The aim is to find the biaxial strain in the (001) plane at which W (bcc) has a mean nearest-neighbour distance of 2.766 Å, to within 0.003 Å. The runs use PET-MAD-S 1.6 in UPET. Only a fixed set of settings can be run here: -3, -1.5, 0, +1.5 and +3 %.

Run one is at 0 % and yields 2.746 Å.

We are too low at the moment. Since stretching a crystal usually moves its atoms apart, +1.5 % is the sensible next step. It comes out at 2.764 Å.

That is within the tolerance, so the search stops here.